**Screening crystals of space group P-3m1 by formation energy**

Among 12 crystals of space group P-3m1, one with a formation energy of -0.62 eV/atom, within 0.10 eV/atom, is wanted. The calculations are done with SevenNet-0 in SevenNet, candidate by candidate. From earlier calculations, the candidates have the following values of mean nearest-neighbour distance.

\begin{tabular}{lr}
\hline
candidate & mean nearest-neighbour distance (Å) \\
\hline
La3Ti2AlO9 & 2.0785 \\
Y2S3 & 2.7196 \\
AlCoRu2 & 2.5298 \\
SrCd2P2 & 2.7604 \\
K2Si2Ge2O7 & 1.8843 \\
Hf2NbCN2 & 2.2704 \\
LaLu2YO6 & 2.2120 \\
Zr2GeO6 & 2.0927 \\
Hf2CN & 2.2881 \\
Ti4Cr2CN & 2.2362 \\
LuYO3 & 2.2546 \\
SnSiO4 & 1.7399 \\
\hline
\end{tabular}

Among crystals of space group P-3m1, earlier results suggest that the formation energy is mostly higher when the mean nearest-neighbour distance is larger. The search makes use of this trend.

1. First, we calculate Y2S3. The result is -2.00 eV/atom.
2. The value falls short of the target, so we go to a larger mean nearest-neighbour distance. For SrCd2P2 (mean nearest-neighbour distance 2.7604 Å), the result is -0.61 eV/atom.

Since this is close enough to -0.62 eV/atom, we have found the crystal and stop here after two runs.